Among 8 crystals of space group P4/mmm that contain ruthenium, one with a density of states near the Fermi level of 0.379 states/eV per atom, within 0.020 states/eV per atom, was sought. The density of states near the Fermi level was calculated for one candidate at a time with VASP at the mBEEF level.

For all candidates, the mean atomic mass was known beforehand. The values are given below.

| candidate | mean atomic mass (u) |
|---|---|
| NbCo2Ru | 78.0 |
| Al3NiRu2 | 57.0 |
| TaCo2Ru | 100.0 |
| Al4Ni3Ru | 48.1 |
| AlRu3W2 | 116.3 |
| AlRu3Mo2 | 87.0 |
| Ta2AlRu3 | 115.3 |
| Ti2AlRu3 | 71.0 |

Since, for crystals of space group P4/mmm that contain ruthenium, a higher mean atomic mass has mostly been accompanied by a higher density of states near the Fermi level in earlier results, candidates are chosen with this in view. A first calculation for AlRu3W2 gave 0.761 states/eV per atom. A result above the target was obtained, so Ti2AlRu3 was selected, having a lower mean atomic mass of 71.0 u. The calculation gave 0.388 states/eV per atom. This crystal meets the tolerance and is recorded as the result of the search, which required two runs.